I looked for the thickness of a film with (11-20) faces that brings the mean nearest-neighbour distance of MgCdSeS (P3m1) to 2.507 Å, within 0.003 Å, using MACE-MPA-0 in MACE 0.3.16. The calculations can only be done at 4.2, 8.3, 12.5 and 16.7 Å. Any answer has to come from that set.

The first run, at 12.5 Å, gives 2.496 Å.
Too low. With only one point it isn't clear which way to move, so I tried 16.7 Å next and got 2.505 Å.
That sits within the tolerance of the target, so no further runs are needed. Total: two runs.